Using PW91 in SIESTA 5.4.2, we calculate the band gap of 13 crystals that contain tellurium one after another until one reaches 0.91 eV within 0.04 eV. Earlier calculations provide the formation energy for every candidate, as the following table shows.

<table>
<tr><th>candidate</th><th>structure</th><th>formation energy (eV/atom)</th></tr>
<tr><td>MgCd4Te2Se3</td><td>R3m</td><td>-0.648</td></tr>
<tr><td>MgCd2Te3</td><td>P3m1</td><td>-0.537</td></tr>
<tr><td>Na4Au2TeC</td><td>Amm2</td><td>-0.081</td></tr>
<tr><td>Cu2AuAsTe4</td><td>P-42m</td><td>0.152</td></tr>
<tr><td>Mg3CdTe3Se</td><td>P4/mmm</td><td>-0.785</td></tr>
<tr><td>Cd4HgTe5</td><td>R3m</td><td>-0.371</td></tr>
<tr><td>Fe2TeSe</td><td>P-3m1</td><td>0.087</td></tr>
<tr><td>Y2BeAs2Te</td><td>P-6m2</td><td>-0.861</td></tr>
<tr><td>LiBiTe2</td><td>R-3m</td><td>-0.557</td></tr>
<tr><td>Cd4PTe2Br</td><td>Pmm2</td><td>-0.388</td></tr>
<tr><td>HgCdTe2</td><td>R3m</td><td>-0.324</td></tr>
<tr><td>La2BeAs2Te</td><td>P-6m2</td><td>-0.880</td></tr>
<tr><td>CdHgTeSe</td><td>R3m</td><td>-0.400</td></tr>
</table>

Earlier results for crystals that contain tellurium show that those with a higher formation energy mostly have a smaller band gap, and this trend guides the choice among the candidates.

The search begins with Cu2AuAsTe4, which yields 0.00 eV. Since the result is too low, the next candidate has a lower formation energy. For CdHgTeSe (-0.400 eV/atom), we obtain 0.00 eV. Being below the target, this points to a crystal with a lower formation energy, and La2BeAs2Te, at -0.880 eV/atom, yields 1.23 eV. A linear estimate from the last two points suggests a formation energy near -0.755 eV/atom. The closest remaining candidate is Mg3CdTe3Se, at -0.785 eV/atom, giving 0.00 eV. The straight line through the last two results meets the target at a formation energy of about -0.855 eV/atom, so Y2BeAs2Te, with -0.861 eV/atom, comes next. It gives 0.90 eV. This crystal meets the requirement, and no further candidates need checking.